Share of B replaced by Ga and the lattice parameter c of AlB2N3 (P3m1)

This section asks one question. What share of B replaced by Ga gives AlB2N3 (P3m1) a lattice parameter c of 7.206 Å, within 0.050 Å? Runs with PBEsol in the unnamed plane-wave code settle it. The available settings are 0, 12.5, 50, 75 and 100 %. No others can be used.

At 12.5 %, the first run yields 6.873 Å.
The result falls short of the target. We need a second point to find the direction. At 0 % we get 6.776 Å.
The last two runs define a straight line. It meets the target near 55 %. The nearest setting we can use is 50 %, which gives 7.198 Å.
The value falls within the tolerance. The search took three runs in all.